Finding a target band gap among crystals that contain zinc

Target: band gap equal to 4.84 eV within 0.20 eV, among 14 crystals that contain zinc. Method HSE06, code VASP, one candidate per run. All calculations use structures relaxed previously with r2SCAN. The mean atomic mass of each candidate is already known:

```
candidate,structure,mean atomic mass (u)
TiZnBr6,R-3,74.1
Mg2ZnSnO4,Cmmm,37.1
Mg3Zn2O5,R-3m,28.4
MgZn3O4,Pmmm,35.6
Zn3HgTe2Se2,Pm,101.2
ZnCu3S4,P-43m,48.0
Mg2ZnHgTe4,I-42m,103.1
Zn2SeS,R3m,60.4
ZnSnTe2,P-3m1,109.8
Zn5Te4Se,Cm,91.6
Zn4CdSe2S3,R3m,62.8
MgZn4O5,I-4m2,36.6
ZnO2,Pa-3,32.5
Zn5Te4Se,I-4m2,91.6
```

Among crystals that contain zinc, a higher mean atomic mass has mostly gone with a smaller band gap in earlier results, so the search uses that.

Starting with Zn2SeS, the band gap comes out as 2.63 eV. Too low, so next a crystal with a lower mean atomic mass: Mg3Zn2O5 (28.4 u), which gives 4.71 eV. That is close enough to 4.84 eV to be within the tolerance, so this crystal is the one sought.